Finding the biaxial strain in the (10-10) plane that gives ThHg2 (P6_3/mmc) a chosen mean nearest-neighbour distance

At which biaxial strain in the (10-10) plane does the mean nearest-neighbour distance of ThHg2 (P6_3/mmc) reach 2.9704 Å, to within 0.0010 Å? Calculations with r2SCAN in the unnamed plane-wave code are used to find out. Only the settings -3.6, -2.4, -1.2 and 0 % are available for calculation.

We begin at 0 %, which gives 2.9925 Å. The value so far is too high. Since stretching a crystal usually moves its atoms apart, the next setting to try is -1.2 %, which gives 2.9808 Å. From the last two runs, a linear estimate places the target near -2.3 %. The run at -2.4 %, the nearest available, yields 2.9706 Å. The value lies inside the tolerance, so the search finishes with three runs.